### Which of the crystals of space group C2/m has the wanted mean nearest-neighbour distance

The task is to find, among 12 crystals of space group C2/m, one whose mean nearest-neighbour distance is 2.56 Å within 0.04 Å. The mean nearest-neighbour distance comes from PBE calculations in VASP 6.6.1, run for one candidate at a time.

Here is the mean atomic mass for all candidates, which was known beforehand.

| candidate | mean atomic mass (u) |
|---|---|
| NiRuSi4 | 45.35 |
| Mo6C5 | 57.80 |
| V2Zn2O7 | 31.33 |
| VNi4Mo | 63.61 |
| TaPb2BiS6 | 99.67 |
| Ca2ZrRuO6 | 36.84 |
| ZrTi2MoC4 | 41.37 |
| Ca2HfTeO6 | 48.22 |
| Na2In2S3 | 53.11 |
| Mg4SiSnO8 | 26.57 |
| Pb8Te7Se | 164.36 |
| Cd2SeSO8 | 38.65 |

Among crystals of space group C2/m, a higher mean atomic mass has mostly gone with a larger mean nearest-neighbour distance in earlier results, so the next candidate is chosen accordingly.

For Ca2ZrRuO6, the first candidate, the result is 2.08 Å. The result is below the target, so I moved to a crystal with a higher mean atomic mass, namely TaPb2BiS6 at 99.67 u. It gives 2.58 Å. That result is within the tolerance of the target, so this is the crystal the search was after.